# Looking through crystals of space group R3m for the right Debye temperature

The question was which of these 10 crystals of space group R3m reaches a Debye temperature of 317.70 K, give or take 6.00 K. I worked through them one by one with PBEsol in the unnamed code.

The table below lists the volume per atom of each candidate, which I took from earlier calculations.

```
candidate  volume per atom (Å³)
Al5Sb4As                  27.88
In5Sb4As                  33.31
Ga2In5P7                  23.87
Ga5Sb4As                  27.36
Cd5Se4S                   27.42
Na3TaSe3S                 43.67
Zn5Te2Se3                 24.55
VWC2                      11.88
AlCdBiTe                  32.95
Ga3In2Sb5                 30.96
```

Among crystals of space group R3m, a larger volume per atom has mostly gone with a lower Debye temperature in earlier results. I let that steer which candidate to try.

First up was VWC2, at 366.35 K.

That was too high. I tried Ga2In5P7 next, with a volume per atom of 23.87 Å³, which is larger, and found 320.47 K.

Ga2In5P7 meets the target with 320.47 K. It took two runs.